Among 9 crystals of space group P4/mmm that contain fluorine, we look for a band gap of 6.7 eV, within 0.1 eV, by computing one candidate at a time with G0W0@PBE in VASP. The crystal structures come from a prior relaxation with PBE.

For every candidate, the mean atomic mass is already known and appears in the table below.

| candidate | mean atomic mass (u) |
|---|---|
| CaMgF4 | 23.40 |
| BaCaF4 | 42.23 |
| Cs2HgPbF6 | 78.76 |
| CaCdF4 | 38.08 |
| CaPbF4 | 53.88 |
| BaCdF4 | 54.29 |
| CsKF2 | 52.50 |
| CsRbF2 | 64.09 |
| CsNaF2 | 48.47 |

The choice of candidates follows a trend seen in earlier results for crystals of space group P4/mmm that contain fluorine. In these, a higher mean atomic mass usually comes with a smaller band gap. The first candidate is CsNaF2, whose band gap comes out at 7.1 eV. The result lies above the target, which points to CaPbF4 with its higher mean atomic mass of 53.88 u. It yields 6.7 eV. The value matches the target of 6.7 eV within the tolerance, so this crystal ends the search after two runs.